For Cd4TeSe2S (P3m1), the density is to be brought to 5.43 g/cm³ within 0.01 g/cm³ by choosing the biaxial strain in the (0001) plane. Runs use PET-OMAD-S in UPET 0.3.1. The choice is restricted to -2, -1, 0, +1 and +2 %.

Starting at +1 %, the value comes out at 5.49 g/cm³. The value so far is too high. Since stretching a crystal usually lowers its density, the next setting is +2 %, on the side this points to. It gives 5.43 g/cm³. That meets the target of 5.43 g/cm³ within the tolerance, so no further runs are needed.